Sought: the share of Mo replaced by Ta at which WMo3N4 (P-6m2) has a density of 13.4 g/cm³, within 0.3 g/cm³. Calculations with HSE06 in the unnamed plane-wave code. Calculations can be run at 0, 33.3, 66.7 and 100 % and at no other settings.

Run 1 at 66.7 %: 14.0 g/cm³.

The result is too high, but a single run does not give the direction. At 0 %: 11.0 g/cm³.

The runs at 0 % and 66.7 % bracket the target. Next, 33.3 % between them, giving 12.6 g/cm³.

No setting meets the target of 13.4 g/cm³. The neighbouring settings 33.3 % and 66.7 % bracket it, but neither is within tolerance. Closest is 66.7 % with 14.0 g/cm³. A linear interpolation reaches the target at about 52 %.